# Adjustment of biaxial strain in the (110) plane to obtain a given density in TiN (rock salt)

Calculations with PBEsol in Quantum ESPRESSO are used to identify the biaxial strain in the (110) plane that brings the density of TiN (rock salt) to 5.66 g/cm³, within 0.02 g/cm³. Calculations can be performed only at the following settings: -2, -1, 0, +1 and +2 %.

An initial calculation at 0 % yields 5.53 g/cm³. It is known that stretching a crystal usually lowers its density. As the value at this stage is too low, the search proceeds to −2 %, which gives 5.69 g/cm³.

With the target bracketed by the runs at −2 % and 0 %, an intermediate setting of −1 % is tried, giving 5.61 g/cm³. No available setting reproduces the target of 5.66 g/cm³ within the tolerance. It lies between the results for the neighbouring settings −2 % and −1 %, of which −2 % comes closer, giving 5.69 g/cm³. A straight line through the two results reaches the target at approximately −1.6 %.

The following table summarizes all runs in the order in which they were performed.

| strain (%) | density (g/cm³) |
|---|---|
| 0 | 5.53 |
| −2 | 5.69 |
| −1 | 5.61 |